### Searching over the strain along [110] under uniaxial stress for a wanted minimum direct gap in ScInN2 (P4/mmm)

The target for ScInN2 (P4/mmm) is a minimum direct gap of 0.597 eV, within 0.007 eV. The setting to find is the strain along [110] under uniaxial stress, and PBE calculations in Elk are used for it. Only a fixed set of settings can be run here: 0, +1.2, +2.4 and +3.6 %.

At 0 %, the result is 0.732 eV. Too high on the first run, at the edge of the range. Only one direction is left to search. With +1.2 %, the result is 0.685 eV. A straight line through the last two runs reaches the target at about +3.4 %. The nearest available setting is +3.6 %, which gives 0.595 eV. Good enough. The search is finished.